Which of 11 crystals of space group P4/mmm has a degree of spin polarisation near the Fermi level of 18 %, within 4 %? To find out, we calculate the degree of spin polarisation near the Fermi level of one candidate after another with revPBE in GPAW. The crystal structures used here had been relaxed beforehand with PBEsol. Known values of the mean atomic mass for the candidates are collected in this table.

| candidate | mean atomic mass (u) |
|---|---|
| HfVCN | 63.86 |
| FeCo3 | 58.16 |
| HfVO4 | 48.90 |
| BaFe2PbO6 | 55.22 |
| YTiAl2O6 | 28.67 |
| NiPt | 126.89 |
| Ni2SeO | 53.09 |
| Fe2CoNi | 57.33 |
| MnPt | 125.01 |
| FePd3 | 93.78 |
| BaZrFe2O6 | 43.62 |

For crystals of space group P4/mmm, previous results indicate that the degree of spin polarisation near the Fermi level is mostly lower where the mean atomic mass is higher. This trend is used to choose candidates. A first calculation, for MnPt, yields 12 %. That is below the target, so we choose HfVCN, whose mean atomic mass of 63.86 u is lower. It gives 10 %. This does not follow the rule of thumb: HfVCN takes the result away from the target. Other factors besides the mean atomic mass play a part, and the search goes on. To bring the value up, we go to a lower mean atomic mass. The candidate BaFe2PbO6, at 55.22 u, gives 17 %. This is the crystal that was looked for, so the search ends here.